To find the crystal among 14 point defects in crystals that contain aluminium whose defect formation energy is 3.16 eV, within 0.20 eV, the candidates were calculated one by one with UPET at the PET-OMat-S level. The table below gives the maximum shift of a host atom for each candidate, taken from earlier calculations.

```
candidate    crystal structure                                                                         defect  max. shift of a host atom (Å)
MnAlGe                  P4/nmm                                                   Mn vacancy, cell of 23 atoms                          0.137
Al2Ga3SbAs4                R3m                                    Al vacancy (next to 4 As), cell of 29 atoms                          0.214
AlGa3P4                   Amm2                                     P vacancy (next to 4 Ga), cell of 31 atoms                          0.170
Al7GaSb4As4                 Cm                              As-on-Sb antisite (site 2 of 4), cell of 32 atoms                          0.136
AlGa2InO6                   R3                                            Ga-on-In antisite, cell of 40 atoms                          0.152
Al2GaInN4                  I-4                                            In-on-Ga antisite, cell of 40 atoms                          0.158
Al4InAs2P3                 R3m                              As-on-P antisite (next to 4 Al), cell of 40 atoms                          0.073
AlGaIn2Sb4                Pmm2                                                   In vacancy, cell of 31 atoms                          0.433
Al7Cu                     C2/m                                     Al vacancy (site 2 of 4), cell of 31 atoms                          0.136
Al2GaN3                     Cm                                     Ga vacancy (site 2 of 2), cell of 23 atoms                          0.176
Sc3AlN4                   Pmmm  Sc-on-Al antisite, +0.75% biaxial strain in the (100) plane, cell of 32 atoms                          0.078
Al3In2P5                  Imm2                              In-on-Al antisite (site 1 of 2), cell of 30 atoms                          0.161
Al6C3N2                   R-3m                       C-on-Al antisite (next to 1 C and 3 N), cell of 33 atoms                          0.487
CrAlMoC                 P6_3mc                                            Al-on-Mo antisite, cell of 32 atoms                          0.034
```

Since earlier results for point defects in crystals that contain aluminium show that a larger maximum shift of a host atom generally comes with a higher defect formation energy, this was used as a guide in the search.

1. The first calculation was done for the Al vacancy in Al7Cu, and the result is 0.48 eV.
2. Because the last result is too low, the Al vacancy in Al2Ga3SbAs4 was taken next, as its maximum shift of a host atom of 0.214 Å is larger, and the calculation gives 3.46 eV.
3. The last two results give a straight line that reaches the target at a maximum shift of a host atom of roughly 0.206 Å, and the Ga vacancy in Al2GaN3, whose maximum shift of a host atom of 0.176 Å is nearest among those left, gives 7.25 eV.
4. This does not fit the rule of thumb, since the result for the Ga vacancy in Al2GaN3 is further from the target, which means that more than the maximum shift of a host atom is involved, and the search continues. Because the last result is too high, the Mn vacancy in MnAlGe was taken next, as its maximum shift of a host atom of 0.137 Å is smaller, and the calculation gives 1.04 eV.
5. A linear estimate from the last two results places the target near a maximum shift of a host atom of 0.150 Å. Among the candidates left, the Ga-on-In antisite in AlGa2InO6 is closest at 0.152 Å, and its result is -0.60 eV.
6. The value for the Ga-on-In antisite in AlGa2InO6 moved away from the target instead of toward it, so the maximum shift of a host atom is not the whole story, and further candidates were tried. Since the result is too low, I chose a crystal with a larger maximum shift of a host atom next, namely the P vacancy in AlGa3P4 (0.170 Å), and it gives 3.13 eV.

As this falls within the allowed deviation from 3.16 eV, this crystal is the one that was sought, and the search stopped here.